Searching among crystals that contain tellurium for a prescribed static permittivity

The static permittivity is to be calculated, candidate by candidate, for 8 crystals that contain tellurium until one matches 10.37 within 0.10. All runs use r2SCAN in the unnamed code.

The candidates and their band gap, as obtained in earlier calculations, are:

```
candidate    structure  band gap (eV)
ZnCd2Te3        Cmc2_1          1.370
KBiTe2            R-3m          1.411
Mg2Cd2Te3Se         C2          1.969
ZnAlSbTe           R3m          1.623
Zn5CdTe6          P31m          1.647
BaNa2SiTe4       I-42m          1.387
Ga2TeS2         I4_1md          2.485
Mg4Zn2Te3S3         Cm          1.707
```

Earlier results for crystals that contain tellurium show that a larger band gap mostly goes with a lower static permittivity, which guides the choice of candidates.

Starting with ZnAlSbTe, we obtain a static permittivity of 11.19.

Since the value lies above the target, we choose Zn5CdTe6, a crystal with a larger band gap (1.647 eV). It returns 10.29.

No further candidates need to be examined, since this crystal meets the tolerance.